Using the thickness of a film with (010) faces to bring the density of states near the Fermi level of NbW (Cmmm) to a wanted value

Problem: at which thickness of a film with (010) faces does the density of states near the Fermi level of NbW (Cmmm) reach 0.870 states/eV per atom, within 0.020 states/eV per atom? We answer this with PBEsol calculations in FLEUR. These values were computed on structures relaxed beforehand with LDA. Calculations are available only at the following settings: 4.5, 6.7, 9 and 11.2 Å.

The first run, at 11.2 Å, gives 0.809 states/eV per atom. Our first choice was an extreme setting, and it produced a value that is too low. Only one side of the range is left to search. Running 6.7 Å gives 0.968 states/eV per atom. With the target between the values for 6.7 Å and 11.2 Å, we choose 9 Å in between and find 0.857 states/eV per atom. Since this result is within the tolerance of the target, no further run is needed.